The strain along [001] under uniaxial stress at which VO2 (Pnma) has a volume per atom of 10.64 Å³ (tolerance 0.01 Å³) is determined from a series of r2SCAN calculations with the unnamed plane-wave code. Calculations are available only at -2, -1, 0, +1 and +2 %.

The first run, at −1 %, gives 10.52 Å³. It is known that stretching a crystal usually gives it more volume. As the value so far is too low, the search continued with +1 %. The result was 10.59 Å³. The straight line through the previous two results meets the target at roughly +2.4 %, so the next run is at +2 %, the closest setting available. It gives 10.64 Å³. This satisfies the tolerance for the target value 10.64 Å³, and the search ends after three runs.